The question is which biaxial strain in the (100) plane brings the band gap of Ta3NbN4O4 (Cm) to 2.105 eV within 0.004 eV. I calculate this with PBE in VASP 6.6.1. My calculations cover -3, -2, -1 and 0 % and nothing else.

Starting at 0 %, I get 2.006 eV. The first run uses the setting at one end of the range and gives a value that is too low. Only settings on one side remain, so -1 % comes next. It gives 2.063 eV. From a straight line through the last two points, the target should lie at about -1.7 %. The closest setting I can use is -2 %, and it gives 2.097 eV. The last step went the right way but not far enough, so I go on to -3 %. It gives 2.106 eV. That is close enough to the target of 2.105 eV, and the search ends here. Interpolating between the runs, I estimate that exactly 2.105 eV lies at about -2.89 %.